Calculations with PBEsol, carried out in FLEUR MaX-R8.1, are used to find the biaxial strain in the (001) plane at which CoPd (P4/mmm) has a density of states near the Fermi level of 1.15 states/eV per atom, to within 0.01 states/eV per atom. At settings other than -1, 0, +1 and +2 %, no runs could be done.

A first run is made at 0 %. It gives 1.21 states/eV per atom. Being too high, the result calls for a change of setting whose direction is not yet known. The run at +2 % gives 1.38 states/eV per atom.

A straight line through the last two runs reaches the target at about -0.7 %. The nearest available setting is -1 %, which gives 1.15 states/eV per atom. The deviation from the target is now within the tolerance, and the search is concluded.